For ZnS (wurtzite), the mean nearest-neighbour distance is to be brought to 2.3358 Å, within 0.0005 Å, by choice of biaxial strain in the (10-10) plane. Each run is a calculation with PET-MAD-S 1.6 in UPET. Runs can be carried out at -0.75, 0, +0.75 and +1.5 % and at no other setting.

The first run, at -0.75 %, gives 2.3272 Å. The current result is too low. It is known that stretching a crystal usually moves its atoms apart. The search therefore moves to 0 %, which yields 2.3342 Å. Since the last step fell short, +1.5 % is tried next. The result is 2.3395 Å. The linear estimate from the last two runs is about +0.45 %. The next run is at the nearest setting, +0.75 %, and gives 2.3369 Å. The search ends without a match. The neighbouring settings 0 % and +0.75 % give results on either side of 2.3358 Å, and both lie outside the tolerance. The nearer of the two is +0.75 % (2.3369 Å). Linear interpolation places the target at about +0.44 %.

The complete sequence of runs is given in the following table.

| strain (%) | mean nearest-neighbour distance (Å) |
|---|---|
| -0.75 | 2.3272 |
| 0 | 2.3342 |
| 1.5 | 2.3395 |
| 0.75 | 2.3369 |